## Target minimum direct gap within sheets that contain tellurium

Task: among 12 sheets that contain tellurium, find one with a minimum direct gap of 1.15 eV to within 0.03 eV. Candidates are calculated one after another with WC in Quantum ESPRESSO. The table below gives the mean nearest-neighbour distance of each candidate, taken from earlier calculations.

```
candidate  mean nearest-neighbour distance (Å)
BiAsTe2Se                               2.9024
ScAsTeSe2                               2.7108
InSbTe2Se                               2.9175
InBiTe2Se                               2.9442
PtTe2                                   2.6910
SbAsTe2Se                               2.8733
ScSbTe2Se                               2.8734
GaTe                                    2.5471
ScBiTeSe2                               2.8204
MoTe2                                   2.7146
Bi2Te3                                  3.0810
BiSbTe2Se                               3.0010
```

Earlier work on sheets that contain tellurium suggests a rule of thumb: where the mean nearest-neighbour distance is larger, the minimum direct gap is mostly smaller. We follow it here.

First candidate: BiAsTe2Se, with a minimum direct gap of 0.93 eV. That falls short. Trying a smaller mean nearest-neighbour distance with SbAsTe2Se (2.8733 Å) gives 0.95 eV. Too low, so we chose MoTe2, with a smaller mean nearest-neighbour distance of 2.7146 Å. It gives 1.15 eV. That settles it: this is the crystal we were looking for.